**Search over pressure for a target bulk modulus of ZnS (zinc blende)**

For ZnS (zinc blende), the question is which pressure gives a bulk modulus of 98 GPa within 2 GPa. Each run is a PET-OMAD-S calculation in UPET. The entries for this crystal cover 0, 2.5, 5, 7.5 and 10 GPa and no other settings.

Starting at 10 GPa, the run gives 120 GPa. A value above the target at the end of the range leaves only one direction open. The run with 5 GPa comes next and gives 98 GPa. This satisfies the tolerance. No more settings are tried.